For Hf3BC2 (I4/mmm) we seek the pressure that brings its lattice parameter a to 3.31 Å, allowing a tolerance of 0.01 Å. The calculations are run with PBE in Quantum ESPRESSO. We are restricted to the settings 0, 4, 8, 12 and 16 GPa, since runs are possible at these and at no others.

We begin at 0 GPa and obtain 3.33 Å. It is known that pressure usually shortens the lattice parameters. With the present result too high, that points us towards 4 GPa, and the calculation there gives 3.31 Å. We are within the tolerance, so the search is complete.